For YSc4GaN6 (Cmmm), the biaxial strain in the (010) plane is varied until the strain normal to the plane comes to 0.52 %, within 0.09 %. The calculations use PET-MAD-S 1.6 in UPET. The choice of setting is restricted to -1.6, -0.8, +0.8 and +1.6 %.

Run 1, at -1.6 %: 0.97 %. The search moves to +0.8 %, because the value is too high and a crystal that is stretched in a plane usually gets thinner across it. At +0.8 % the result is -0.45 %. From the last two runs, a linear estimate gives roughly -0.84 %. The closest setting that can be used is -0.8 %. It yields 0.48 %. That meets the target of 0.52 %. Search complete.